### Finding the biaxial strain in the (10-10) plane that gives PtRh (R-3m) the Fermi velocity we want

We run VASP 6.6.1 with PBEsol on PtRh (R-3m) and change the biaxial strain in the (10-10) plane until the Fermi velocity lands on 4.59 ×10⁵ m/s, within 0.01 ×10⁵ m/s. Here the calculations cover -4.5, -3, -1.5 and 0 % and no other settings.

Running first at 0 %, we get 4.35 ×10⁵ m/s.
Starting at an end of the range, we get a value that is too low. That leaves one direction to search in. −3 % comes next and gives 4.52 ×10⁵ m/s.
If we draw a straight line through the last two points, it reaches the target near −4.2 %. We run the closest available setting, −4.5 %, and get 4.59 ×10⁵ m/s.
That is within the tolerance, so we stop here after three runs.